Which biaxial strain in the plane normal to [001] gives ZnSnP2 (chalcopyrite) a pressure of 1.07 GPa? We accept any result within 0.10 GPa. To find out, we run r2SCAN calculations in the unnamed plane-wave code. Only the following settings can be chosen for a run: -1.29, -0.23, +2.22 and +2.28 %.

We begin at −0.23 %. The first run gives 0.18 GPa.

The current value is too low. Here the physics helps, since stretching a crystal lowers the pressure in it. The next setting is therefore −1.29 %. It gives 1.04 GPa.

This value lies within the tolerance. The search ends after two runs.